The goal is a maximum gap near the Fermi level of 1.860 eV, with a tolerance of 0.100 eV, among 14 bismuth-doped crystals. We work through them one by one with HSE06 calculations in the unnamed plane-wave code.

Each candidate's change in volume per atom is already known from earlier calculations, and the table shows them.

```
candidate,crystal structure,defect,change in volume (%)
ScTaO4,P2/c,"Bi-doped, cell of 24 atoms",1.832
Ca3SiO,Imma,"Bi-doped, cell of 40 atoms",0.896
GaN,wurtzite,"Bi-doped, cell of 36 atoms",3.579
In2S3,R-3c,"Bi-doped, cell of 40 atoms",1.485
CaAl2O4,P2_1/m,"Bi-doped, cell of 28 atoms",3.334
Ga2TeS2,I4_1md,"Bi-doped, cell of 40 atoms",0.135
Ca2Nb2O7,Fd-3m,"Bi-doped, cell of 44 atoms",0.569
Sr4SnO6,R-3c,"Bi-doped, cell of 44 atoms",1.758
BeSe,zinc blende,"Bi-doped, cell of 54 atoms",3.699
Hf2CN4,P-3m1,"Bi-doped, cell of 28 atoms",2.393
ScVO4,I4_1/a,"Bi-doped, cell of 24 atoms",4.028
Ga4SnSb2Te,I-42m,"Bi-doped, cell of 32 atoms",0.165
AlAgTe2,I-42d,"Bi-doped, cell of 32 atoms",0.625
Sr2SnO4,Cmce,"Bi-doped, cell of 28 atoms",4.005
```

Among bismuth-doped crystals, a larger change in volume per atom has mostly gone with a larger maximum gap near the Fermi level in earlier results, so we can use the change in volume per atom as a guide.

First we calculate Bi-doped ScVO4. The result is 3.576 eV. We're over the target, so the next candidate should have a smaller change in volume per atom. Bi-doped Sr4SnO6 has 1.758 %, and it comes out at 1.926 eV. Since the result is within the tolerance of the target value, this is the crystal we wanted.